## Finding the biaxial strain in the (0001) plane that gives MgZrGe2O5 (P3m1) the wanted band gap

Let's find which biaxial strain in the (0001) plane brings the band gap of MgZrGe2O5 (P3m1) to 1.350 eV, within 0.005 eV. The calculations use r2SCAN in VASP 6.6.1. Before these calculations, the crystal structures had already been relaxed with r2SCAN+rVV10. The set of possible runs is limited to -0.75, 0, +0.75 and +1.5 %.

We start at 0 % and get 1.290 eV. That's under the target, and a single run doesn't show the direction. So we try +0.75 %, and that gives 1.319 eV. A linear estimate from the last two points puts the target near +1.55 %. So we go to +1.5 %, the closest available setting, and get 1.349 eV. That is within the tolerance, so the search ends here, after three runs.